The aim is the pressure that brings the change in volume per atom of ZnCu (CsCl type) to -2.87 %, within 0.30 %. Calculations with PET-OMAD-S in UPET answer this. Runs exist for 2.5, 5, 7.5 and 10 GPa and for no other setting.

The first run, at 2.5 GPa, gives -1.93 %. The first run used an extreme setting and gave a value above the target, so only settings on one side remain. The next is 7.5 GPa, which gives -5.20 %. A linear estimate from the last two runs puts the target at about 3.9 GPa. The nearest setting available is 5 GPa, which gives -3.65 %. Between the neighbouring settings 2.5 GPa and 5 GPa the result passes the target of -2.87 %, yet neither run is within tolerance. The nearest result is -3.65 %, from 5 GPa. Interpolating linearly gives about 3.9 GPa for the target.